At which biaxial strain in the (111) plane does the mean nearest-neighbour distance of BaSnO3 (cubic perovskite) come to 2.2503 Å, within 0.0020 Å? Calculations with r2SCAN, run in VASP 6.6.1, are used to answer this. Only the settings -1.5, 0, +1.5 and +3 % can be used for runs.

A first run at +3 % gives 2.2631 Å. The value so far is too high. Since stretching a crystal usually moves its atoms apart, 0 % was run next. It gave 2.2390 Å.

A linear estimate from the last two runs puts the target near +1.4 %. The closest setting available is +1.5 %, which gives 2.2506 Å. This result lies within the tolerance, so no further runs are needed. Total: three runs.